The aim is a volume per atom of 28.030 Å³ (within 0.700 Å³) among 12 crystals of space group Cm that contain phosphorus. r2SCAN calculations in the unnamed plane-wave code treat one candidate at a time.

Below, the candidates are listed with their known mean atomic mass.

```
candidate,mean atomic mass (u)
Al3Ga2InP6,43
Ga3InAsPN2,57
Ga5InAsP5,58
Zn3In3As2PTe3,92
Nb8As3P5,70
Al6As5P,47
AlInBP3,41
MgVPO6,22
AlGa3In2P6,54
In4SbP3,84
B2PN,17
GaIn7Sb7P,110
```

Guided by earlier results for crystals of space group Cm that contain phosphorus, in which a higher mean atomic mass mostly accompanies a larger volume per atom, the search picks candidates accordingly.

The first candidate, B2PN, gives a volume per atom of 8.724 Å³.

Next is In4SbP3, whose mean atomic mass of 84 u is higher. Its result is 27.908 Å³.

This identifies the crystal sought, which concludes the search.